At which pressure does the density of SrSiO3 (cubic perovskite) equal 5.70 g/cm³, within 0.02 g/cm³? Calculations with PBEsol+D3 in SIESTA settle it. Only 0, 5, 10 and 15 GPa can be used. Other settings are not available for runs.

The opening run uses 0 GPa. It yields 5.59 g/cm³.

So far the result is too low. Since pressure raises the density, the search moves to 5 GPa. That run gives 5.71 g/cm³.

With 5.71 g/cm³ at 5 GPa, the target of 5.70 g/cm³ is reached. That took two runs.